# Locating a desired effective electron mass among crystals that contain scandium

To find a crystal with an effective electron mass of 2.36 mₑ (tolerance 0.02 mₑ) among 11 crystals that contain scandium, we calculated candidates individually with r2SCAN in the unnamed code.

As a starting point, the following table gives the band gap of each candidate from earlier calculations.

```
candidate          band gap (eV)
Sc2TaNbO8 (I-4)              3.9
Sc4InN5 (C2/m)               1.1
Sc2HgS4 (P-42m)              1.8
YSc2Ga2N5 (Imm2)             1.3
ScAlGa6N8 (C2/m)             1.2
Y7ScO12 (Pm)                 3.3
LiScO2 (P6_3/mmc)            4.3
ScInO3 (R32)                 3.5
Sc2AlGaN4 (Cm)               1.4
Y2ScInN4 (R-3m)              1.2
ScBiO3 (I4/mcm)              1.3
```

The choice of the next candidate was based on earlier results for crystals that contain scandium, in which a larger band gap mostly accompanies a larger effective electron mass. With YSc2Ga2N5 as the first candidate, the effective electron mass is 0.36 mₑ. The result falls short of the target. Moving to a larger band gap, we calculated Sc2TaNbO8 (3.9 eV) and obtained 2.36 mₑ. Since its value matches the target of 2.36 mₑ within the tolerance, this crystal is the one that was looked for.